Search over strain along [11-20] under uniaxial stress for a target density in Si4SnC5 (P3m1)

Using CP2K with PBE+D3(BJ), we look for the strain along [11-20] under uniaxial stress at which the density of Si4SnC5 (P3m1) comes to 4.21 g/cm³, to within 0.01 g/cm³. Runs are possible only at 0, +1.5, +3 and +4.5 %.

Starting at +3 % yields 4.16 g/cm³. So far the result is too low. Because stretching a crystal usually lowers its density, the search turns to +1.5 %. The run there gives 4.20 g/cm³. This falls within the tolerance, so the search for 4.21 g/cm³ ends with two runs.